Calculations with rigid-ion Morse in LAMMPS 22 Jul 2025 determine the biaxial strain in the (001) plane at which Ba2ZrSnO6 (P4/mmm) has a density of 6.799 g/cm³, to within 0.020 g/cm³. Runs are available only at -1.2, 0, +1.2 and +2.4 %.

The search begins at +2.4 %, with a result of 6.454 g/cm³. The value is too low. Since stretching a crystal usually lowers its density, the next setting is +1.2 %, which gives 6.568 g/cm³. From a straight line through the two latest results, the target is expected near -1.2 %. At -1.2 %, the nearest setting available, the result is 6.796 g/cm³. The target was 6.799 g/cm³. This result is within tolerance, and the search stops here.